At which biaxial strain in the (0001) plane does the strain normal to the plane of ZnSe (wurtzite) attain 0.626 %, within a tolerance of 0.100 %? This question is addressed by PBE calculations in VASP. In the present work, only the settings -2, -1, +1 and +2 % were accessible to calculation.

We begin at -2 %, which gives 1.146 %.

The value obtained so far is too high. Since a crystal that is stretched in a plane usually gets thinner across it, the next run used -1 %, which gave 0.559 %.

This falls within the tolerance, and the search is accordingly concluded.

From the interpolated results, exactly 0.626 % corresponds to a setting of about -1.11 %.